**Thickness of a film with (11-20) faces as a control on the mean nearest-neighbour distance of WSiC2 (P3m1)**

Calculations with PET-OMAD-S in UPET serve to locate the thickness of a film with (11-20) faces at which WSiC2 (P3m1) reaches a mean nearest-neighbour distance of 1.869 Å, within 0.001 Å. The available settings were limited to 4.6, 6.2, 7.7 and 9.3 Å.

At 9.3 Å, the first run yields 1.894 Å. Starting at the edge of the range produced a result that was too high. The search therefore continues on the one remaining side with 6.2 Å, for which the calculation gives 1.879 Å. Moving in the right direction but falling short, the search continues at 4.6 Å, which gives 1.870 Å. Here the target of 1.869 Å is met within the tolerance, after three runs in total.